Among 13 crystals that contain bromine, a crystal with a minimum direct gap of 0.856 eV, within 0.100 eV, is sought. Candidates are calculated one after another with WC, using Quantum ESPRESSO 7.5. Structural relaxation had been performed separately, with PBEsol, before the values reported here were computed. The candidates are listed below together with their mean atomic mass, which is known in advance.

```
candidate   structure  mean atomic mass (u)
TlPbBrCl2        Pmma                112.48
Tl3IBr2         P-6m2                149.97
Rb2BrClO6          Cm                 38.23
BaBrF          P4/nmm                 78.74
Rb2SnBr6        Fm-3m                 85.45
Cs2GePbBr6      Fm-3m                102.51
Cs2SeBr6        Fm-3m                 91.58
Cs2BrClO6          Cm                 47.72
RbAuBr4        P2_1/c                100.34
La2Br3Cl3          Pm                 77.99
In2IBr           Amm2                109.11
Bi4BrNO4         C2/m                 99.38
CsKAgBiBr6      F-43m                 96.83
```

Among crystals that contain bromine, earlier results indicate that a higher mean atomic mass mostly goes with a smaller minimum direct gap. The search uses this as a guide.

The first candidate is Rb2SnBr6, with a calculated minimum direct gap of 1.080 eV. To bring the result down, a candidate with a higher mean atomic mass is needed. The next calculation is for Cs2SeBr6, with a mean atomic mass of 91.58 u, and gives 2.051 eV. Against the expected tendency, Cs2SeBr6 takes the result further from the target. The mean atomic mass evidently does not determine the outcome alone, and the search goes on. Because the result lies above the target, the choice falls on a crystal with a higher mean atomic mass, namely In2IBr (109.11 u). The calculated value is 0.872 eV. This crystal is therefore the one sought, and the search ends here.